Calculations with MACE-MPA-0 in MACE were performed for one candidate at a time, to identify which of 12 crystals of two elements has a density of 5.1 g/cm³ within 0.2 g/cm³.

Known values of the mean atomic mass for the candidates are as follows.

```
candidate	mean atomic mass (u)
CoRu (P4/mmm)	80.00
Zr6C5 (C2/m)	55.22
Si7C (Cm)	26.08
MoSn (P6_3mc)	107.33
RuW (Amm2)	142.45
TaZn3 (Cu3Au type)	94.27
TiSn (P6_3/mmc)	83.29
TmSb (rock salt)	145.34
PrP (rock salt)	85.94
TeO2 (P2_12_12_1)	53.20
NbAs2 (Pa-3)	80.92
LaS (rock salt)	85.48
```

Earlier results for crystals of two elements show that those with a higher mean atomic mass mostly have a higher density. This trend guided the choice of candidates.

1. First, Si7C was calculated. The result is 2.4 g/cm³.
2. Too low. Moving to a higher mean atomic mass, the next candidate is TeO2 (53.20 u), which yields 5.2 g/cm³.

The result matches the target of 5.1 g/cm³ within the tolerance, so this is the crystal sought.